# Selecting from crystals of space group F-43m that contain silicon by net spin moment per atom

Candidates from 13 crystals of space group F-43m that contain silicon are calculated one by one with PBE in VASP 6.6.1 until one has a net spin moment per atom of 0.27 μB within 0.04 μB.

The table lists the volume per atom of each candidate from previous calculations.

```
candidate      volume per atom (Å³)
MnFeCoSi                       11.0
Zn13Fe4Si4                     14.6
InCo12Ni10Si6                  11.9
Fe4Cu13Si4                     13.2
InCoNi21Si6                    11.9
Ni4SiGeO8                       9.9
Cu4SiSnO8                      10.8
Cr4Ga13Si4                     15.9
Mn2NiSi                        11.3
Cr4Al13Si4                     15.4
Al13Fe4Si4                     14.8
CoRe2Si                        13.4
Mn4Al13Si4                     15.0
```

Among crystals of space group F-43m that contain silicon, a larger volume per atom has mostly gone with a smaller net spin moment per atom in earlier results. The choice is guided by this.

For the first candidate, Zn13Fe4Si4, the net spin moment per atom is 0.00 μB. Too low. The next candidate has a smaller volume per atom: Fe4Cu13Si4, at 13.2 Å³, gives 0.30 μB. After two runs, Fe4Cu13Si4 meets the target with 0.30 μB.